The search looks among 8 crystals of the CsCl type for one with a density of 10.49 g/cm³, to within 0.30 g/cm³. Candidates are calculated one after the other with LDA in VASP 6.6.1. For each candidate, the mean atomic mass is already known:

\begin{tabular}{lr}
\hline
candidate & mean atomic mass (u) \\
\hline
KI & 83.00 \\
MgS & 28.18 \\
PdOs & 148.32 \\
NbRu & 96.99 \\
KF & 29.05 \\
KBr & 59.50 \\
KCl & 37.27 \\
NaF & 20.99 \\
\hline
\end{tabular}

For crystals of the CsCl type, earlier results suggest that the density is mostly higher where the mean atomic mass is higher. The choice of candidates follows this trend.

First, KBr is calculated. Its density is 3.50 g/cm³.

The result is below the target. The next candidate, NbRu, has a higher mean atomic mass of 96.99 u and gives 10.59 g/cm³.

NbRu meets the target with 10.59 g/cm³. The search took two runs.